Calculations with RPBE, run in GPAW 26.7.0, are used here to find the biaxial strain in the (0001) plane that brings the minimum direct gap of AlGa3O6 (R3) to 3.59 eV within 0.02 eV. These values rest on structures that had already been relaxed with a different method, r2SCAN. Here the choice is restricted: a run can be set up at -0.8, 0, +0.8 and +1.6 %, but nowhere else.

At 0 %, the starting point, the result is 3.74 eV. Too high, then. To learn which way the value moves, a second calculation at −0.8 % follows, and it yields 3.84 eV. Since the last step took the value away from the target, the next calculation goes the opposite way, to +1.6 %. It returns 3.38 eV. The last two points, joined by a straight line, suggest about +0.50 %. Taking the nearest setting, +0.8 %, the result is 3.58 eV. With that, the target of 3.59 eV is met within the tolerance after four runs.